The aim was to find which of 14 crystals of four elements had a formation energy of −1.923 eV/atom, within 0.090 eV/atom. The formation energy was calculated for one candidate at a time with PBEsol in SIESTA.

Earlier calculations had already given the mean nearest-neighbour distance of every candidate. These values are listed below.

| candidate | structure | mean nearest-neighbour distance (Å) |
|---|---|---|
| K4NiPtH4 | P4/mmm | 2.079 |
| Na2CoSiO4 | C2/m | 1.974 |
| TiCo2MoSi2 | P2_1/m | 2.353 |
| ZrHfTiN3 | P3m1 | 2.204 |
| CsRbCuBr4 | I-4m2 | 2.734 |
| Zr2TiSnO8 | C222 | 2.009 |
| NiPtSiGe | Pmn2_1 | 2.374 |
| MgZn4CdO6 | Cm | 1.987 |
| La2TiPbO6 | P4/mmm | 2.158 |
| MgZnCdSe3 | P3m1 | 2.532 |
| Zr2WSiO8 | R3m | 1.783 |
| NaLi4Ag3S4 | P-43m | 2.574 |
| TaNb2AlCo8 | Cm | 2.458 |
| InCuTeS | Cc | 2.412 |

Earlier results for crystals of four elements showed that those with a larger mean nearest-neighbour distance mostly had a higher formation energy. This guided the choice of candidates. For MgZn4CdO6, the first candidate, the formation energy came out as −1.673 eV/atom. Being too high, the result pointed to a smaller mean nearest-neighbour distance. Na2CoSiO4 (1.974 Å) was calculated next and gave −1.897 eV/atom. This was the crystal that was sought, and the search stopped after two runs.